For InAg2Au (P3m1), the thickness of a film with (11-20) faces is adjusted until the surface energy comes to 0.771 J/m², within 0.001 J/m². The surface energy is calculated with PBEsol in Quantum ESPRESSO. Runs are available only at 4.5, 6, 7.5 and 9 Å.

The first setting is 9 Å. It gives 0.746 J/m².

The starting setting was the most extreme one available. Its value fell short of the target. Settings on the far side do not exist, so the search moved the other way. With 6 Å, the value is 0.771 J/m². No further runs are needed. The tolerance is met.